Which of these 15 crystals of three elements has a transverse speed of sound of 2.64 km/s, within 0.10 km/s? I calculate the transverse speed of sound one candidate at a time, with PET-MAD-S 1.6+D3(BJ) in UPET 0.3.1.

The mean nearest-neighbour distance of every candidate is already known from earlier calculations. I list them here.

| candidate | mean nearest-neighbour distance (Å) |
|---|---|
| NaHgSb (P6_3/mmc) | 3.005 |
| AlGa2P3 (P3m1) | 2.351 |
| CsSnCl3 (cubic perovskite) | 2.997 |
| In5As3P2 (R3m) | 2.577 |
| MgGeN2 (R-3m) | 2.062 |
| Hf3Si3N8 (P-6) | 1.821 |
| Sc5In3N8 (Cmm2) | 2.237 |
| AlGa4As5 (R3m) | 2.442 |
| Zr3Si3N8 (R-3m) | 1.969 |
| Zn7Se2S5 (I-4m2) | 2.344 |
| AgBiF4 (R-3m) | 2.345 |
| Zn2TeSe (R3m) | 2.491 |
| Cs2SnF6 (Fm-3m) | 2.254 |
| SrV2O6 (Fm-3m) | 1.948 |
| Al4BSb5 (Imm2) | 2.513 |

My choice follows earlier results for crystals of three elements, in which the transverse speed of sound is mostly lower where the mean nearest-neighbour distance is larger.

1. AgBiF4 comes first. It gives 1.91 km/s.
2. Too low a result was obtained, and the next candidate, Sc5In3N8, was picked for its smaller mean nearest-neighbour distance of 2.237 Å. Its result is 4.63 km/s.
3. Linear estimate: the target lies near a mean nearest-neighbour distance of 2.316 Å. The closest remaining candidate is Zn7Se2S5 (2.344 Å), which gives 2.68 km/s.

With 2.68 km/s, Zn7Se2S5 meets the target. I needed three runs.